Matching a required electron affinity within a set of films with (010) faces

This search targets an electron affinity of 3.26 eV (within 0.08 eV) among 12 films with (010) faces. I calculate candidates one by one with PBE in VASP.

I start from the band gap values of the candidates, known from earlier calculations and collected in the following table.

| candidate | crystal structure | film | band gap (eV) |
|---|---|---|---|
| AlGa3Bi2As2(010) | Cm | 4.3 Å | 1.12 |
| Ga3AlAs4(010) | Cm | 8.1 Å | 1.42 |
| Al2GaAs2P(010) | Imm2 | 18.0 Å | 1.04 |
| GaIn4Sb5(010) | Cm | 4.6 Å | 1.00 |
| ScAlN2(010) | Cm | 5.1 Å | 1.95 |
| HfSnO4(010) | P2_1/m | 7.0 Å | 2.80 |
| KYC4(010) | C2/m | 5.8 Å | 2.34 |
| AlGa5As6(010) | Cm | 18.3 Å | 0.80 |
| InCuSeS(010) | Cc | 8.1 Å | 0.65 |
| Ba2LaNbO6(010) | C2/m | 6.1 Å | 2.22 |
| ZrHfO4(010) | Pc | 15.9 Å | 3.76 |
| Al2Ga2InAs5(010) | Cm | 6.2 Å | 0.41 |

Since earlier results for films with (010) faces mostly pair a larger band gap with a smaller electron affinity, I use the band gap to pick which candidate to try. For the first candidate, Al2GaAs2P(010), the calculation gives 4.21 eV. With the result above the target, I move to Ba2LaNbO6(010), whose band gap of 2.22 eV is larger. The calculation gives 2.35 eV. The last two results, joined by a straight line, place the target at a band gap of roughly 1.64 eV. I take Ga3AlAs4(010), whose band gap of 1.42 eV is closest, and obtain 3.84 eV. From a linear estimate based on the last two results, I expect the target near a band gap of 1.73 eV. The nearest remaining candidate is ScAlN2(010), at 1.95 eV, which yields 2.41 eV. For a target of 3.26 eV, the results so far narrow the expected band gap to the interval from 1.42 eV to 1.95 eV. None of the untried candidates lies within this interval, and the search therefore ends without a hit. The best result, obtained for Ga3AlAs4(010), was 3.84 eV.